Finding the biaxial strain in the (001) plane that gives Pb2SeS (P4/nmm) a chosen volume per atom

Which biaxial strain in the (001) plane gives Pb2SeS (P4/nmm) a volume per atom of 26.312 Å³, to within 0.070 Å³? PBEsol runs in VASP settle this. Runs are possible only at the following settings: -1.5, -0.75, 0, +0.75 and +1.5 %.

The first run, at 0 %, gives 27.103 Å³. The result so far is too high. As stretching a crystal usually gives it more volume, the search moves to −0.75 %, which yields 26.733 Å³.

Drawing a straight line through the last two results puts the target near −1.60 %. The run at −1.5 %, the nearest setting, gives 26.358 Å³. The target 26.312 Å³ is met within the tolerance, and the search ends.